We have been determining, by calculation with PBE in the unnamed plane-wave code, which biaxial strain in the (001) plane gives TiWO4 (Cmmm) a strain normal to the plane of −0.87 % to within 0.20 %. The calculations could only be carried out at -2.4, -1.2, +1.2 and +2.4 %, so the answer has to be read from these settings.

At +2.4 %, the first calculation returned −1.81 %. The value obtained so far was too low, and since a crystal that is stretched in a plane usually gets thinner across it, the search moved to −1.2 %, which gave 1.09 %. A straight line through the last two runs reaches the target at about +1.2 %. The nearest available setting is +1.2 %, and the run there gave −0.96 %. The result matches the target of −0.87 % within the tolerance, and with three runs made the search was finished.